The question is which of 8 crystals of the NiAs type that contain selenium reaches a Fermi velocity of 6.278 ×10⁵ m/s to within 0.070 ×10⁵ m/s. Candidates are calculated one after another with PBE in FLEUR. Structural relaxation preceded these calculations and was done with PBEsol.

The mean atomic mass of each candidate is already known and is listed below.

\begin{tabular}{lr}
\hline
candidate & mean atomic mass (u) \\
\hline
VSe & 64.96 \\
MnSe & 66.95 \\
FeSe & 67.41 \\
TiSe & 63.42 \\
CrSe & 65.48 \\
ZrSe & 85.10 \\
SnSe & 98.84 \\
LuSe & 126.97 \\
\hline
\end{tabular}

Earlier results for crystals of the NiAs type that contain selenium show that those with a higher mean atomic mass mostly have a higher Fermi velocity. This guides the choice of candidates. The first candidate is MnSe, and its Fermi velocity comes out at 3.898 ×10⁵ m/s. Below target. Next: SnSe, higher mean atomic mass (98.84 u). Result: 6.320 ×10⁵ m/s. This is the crystal that was sought, and the search ends.